### Screening crystals that contain potassium for a given electronic permittivity

Among 16 crystals that contain potassium, one is sought whose electronic permittivity equals 3.705 within 0.100. Each candidate is calculated in turn with LDA in VASP. The table below lists the band gap of each candidate, taken from earlier calculations.

| candidate | band gap (eV) |
|---|---|
| RbKIBr (R3m) | 3.664 |
| K3NaS2 (Fd-3m) | 1.669 |
| K2Se (antifluorite) | 2.072 |
| KNaH4N2 (Pm) | 1.912 |
| KNaTe (P4/nmm) | 2.019 |
| Cs3KCl4 (Im-3m) | 4.642 |
| CsKHI (P4mm) | 2.743 |
| CsK3Cl4 (Im-3m) | 4.848 |
| KTlH4N2 (Pm) | 0.739 |
| Cs5KCl6 (C2/m) | 5.075 |
| CsKH2F4 (I422) | 6.278 |
| KNbO3 (P4mm) | 1.543 |
| K2CdSe2O6 (R-3m) | 3.982 |
| KCl (CsCl type) | 5.102 |
| K2S (antifluorite) | 2.306 |
| K2SiF6 (Fm-3m) | 7.809 |

Earlier results for crystals that contain potassium indicate that the band gap and the electronic permittivity mostly move in opposite directions. Candidates with a larger band gap are therefore expected to have a lower electronic permittivity.

1. Starting with CsKH2F4, the search obtains an electronic permittivity of 2.139.
2. The result lies below the target, so the search turns to RbKIBr, whose band gap of 3.664 eV is smaller. Its calculated value is 2.939.
3. A straight line through the last two results places the target at a band gap of about 1.161 eV. Of the remaining candidates, KNbO3 comes nearest, with 1.543 eV, and it gives 5.993.
4. A linear estimate from the last two results suggests a band gap of roughly 3.132 eV. The closest remaining candidate is CsKHI (2.743 eV), which yields 2.924.
5. From the last two results, a linear estimate puts the target at a band gap of about 2.438 eV. The best match among the remaining candidates is K2S, with 2.306 eV. It gives 3.242.
6. A straight line fitted to the previous two results reaches the target at a band gap of about 1.670 eV. Of those not yet calculated, K3NaS2 (1.669 eV) comes nearest and yields 3.754.

Since this result is within the tolerance of the target value, the search among the candidates is complete.